**Screening crystals that contain gallium by band gap**

The aim is to find, among 13 crystals that contain gallium, one with a band gap of 0.9 eV, give or take 0.1 eV. Candidates are calculated one by one with RPBE in VASP. Before these calculations, the crystal structures were relaxed with PBE.

Here is the mean atomic mass of every candidate, which is known beforehand.

```
candidate            mean atomic mass (u)
ScAl2GaO6 (P2_1/c)                     26
Al2Ga6P7N (Pm)                         44
GaPb (I-4m2)                          138
YAl6GaO12 (P1)                         26
YSc2Ga2N5 (R3m)                        39
GaInS3 (R3c)                           56
Ga2SbAs (R3m)                          84
AlGa2N3 (P3m1)                         35
Ga6SbAs3P2 (Cm)                        69
GaIn (I-4m2)                           92
Sc2Al4GaInO12 (P-1)                    29
AlGaIn2Se6 (R3)                        80
GaInO3 (R3m)                           47
```

Previous results for crystals that contain gallium point to a simple pattern. Where the mean atomic mass is higher, the band gap is mostly smaller, and the search follows that. The first candidate is GaPb, with a band gap of 0.0 eV. Below target. Next is GaIn, chosen for its lower mean atomic mass (92 u), and it gives 0.0 eV. Since the value falls short, we turn to Ga6SbAs3P2, with a lower mean atomic mass of 69 u. The result is 0.2 eV. The result is below the target. Moving to a lower mean atomic mass, we try GaInO3 (47 u), which gives 0.0 eV. Against the rule of thumb, GaInO3 took the result further from the target. Clearly mean atomic mass is not the whole story, and we continue. Since the value falls short, we turn to ScAl2GaO6, with a lower mean atomic mass of 26 u. The result is 2.7 eV. Using a linear estimate, a mean atomic mass of about 40 u should hit the target. The best match left is YSc2Ga2N5, with 39 u, and its result is 0.9 eV. This crystal fits the target, and the search ends here.